For FeNi2 (I4/mmm), which thickness of a film with (001) faces gives a mean nearest-neighbour distance of 2.4726 Å, within 0.0010 Å? We answer this with calculations in UPET, using PET-OMat-S. Only the settings 5.3, 10.6, 15.9 and 21.2 Å are available for calculation.

A first calculation at 15.9 Å yields 2.4806 Å.

The value is too high. A single run cannot tell us in which direction to move, so we try 5.3 Å next, which gives 2.4653 Å.

Since the target falls between the values at 5.3 Å and 15.9 Å, we try 10.6 Å, which lies in between, and obtain 2.4731 Å.

This is within the tolerance of the target, and the search is complete.

The table below lists every run described above, in the order in which it was carried out.

| thickness (Å) | mean nearest-neighbour distance (Å) |
|---|---|
| 15.9 | 2.4806 |
| 5.3 | 2.4653 |
| 10.6 | 2.4731 |